Finding a crystal with a target linear thermal expansion coefficient at 300 K among crystals of space group R-3c

The task is to pick, from 14 crystals of space group R-3c, a crystal whose linear thermal expansion coefficient at 300 K is 51 ×10⁻⁶/K, within 1 ×10⁻⁶/K. The linear thermal expansion coefficient at 300 K is computed with PET-OMAD-S in UPET 0.3.1, one candidate after another. Here is the bulk modulus for each candidate, taken from earlier calculations:

| candidate | bulk modulus (GPa) |
|---|---|
| Ga2O3 | 211 |
| Al2O3 | 237 |
| InBO3 | 161 |
| Al2S3 | 100 |
| LiNO3 | 43 |
| NaNO3 | 28 |
| MgCO3 | 110 |
| Al2Se3 | 80 |
| AlF3 | 37 |
| ScBO3 | 167 |
| Ga2Se3 | 72 |
| In2S3 | 77 |
| AlBO3 | 204 |
| GaBO3 | 197 |

Among crystals of space group R-3c, the earlier results show a trend: a higher bulk modulus mostly comes with a smaller linear thermal expansion coefficient at 300 K. This tells us where to look.

1. I started with In2S3, whose linear thermal expansion coefficient at 300 K comes out as 10 ×10⁻⁶/K.
2. The value is below the target. A crystal with a lower bulk modulus is needed, so I took NaNO3 (bulk modulus of 28 GPa), and it gives 51 ×10⁻⁶/K.

This crystal matches the target within tolerance, which ends the search.